Among 13 crystals that contain germanium, one with a volume per atom of 13.804 Å³ (tolerance 0.600 Å³) is wanted. Candidates are calculated singly with LDA in SIESTA. The mean atomic mass of each candidate is already known:

```
candidate           mean atomic mass (u)
IrMoGe2 (P2_1)                     108.4
GePbCS (R3m)                        81.0
Mg2SiGeO6 (R3)                      24.5
SiGe2Sn (P-4m2)                     73.0
GeSnSe2S2 (Pm)                      68.9
Mn3Ge (Cu3Au type)                  59.4
GeSiC2 (Pmm2)                       31.2
Si2GeC (P-4m2)                      35.2
GePb8C7 (P3m1)                     113.4
MoSiGe (P4mm)                       65.6
HfSiGe2O8 (Pmmm)                    40.0
Si3Ge5 (R3m)                        55.9
MgCdGe2As4 (I-4)                    72.7
```

Previous results for crystals that contain germanium show mean atomic mass and volume per atom rising together in most cases, with a higher mean atomic mass usually paired with a larger volume per atom. This guides the selection. First, GeSiC2 is calculated, giving a volume per atom of 11.453 Å³. That is too low, so a crystal with a higher mean atomic mass comes next: HfSiGe2O8, with a mean atomic mass of 40.0 u. It gives 9.724 Å³. Contrary to the rule of thumb, HfSiGe2O8 moved the result away from the target. The mean atomic mass alone does not decide. Since the value is too low, we choose Mn3Ge, whose mean atomic mass is higher at 59.4 u. The result is 11.313 Å³. A linear estimate from the last two results points to a mean atomic mass near 89.8 u. The closest remaining candidate is GePbCS, at 81.0 u, with a result of 18.278 Å³. The last two results, on a straight line, reach the target at a mean atomic mass of about 67.1 u. We take MoSiGe (65.6 u), the nearest remaining, and get 13.887 Å³. The search therefore ends here, with this crystal as the one sought.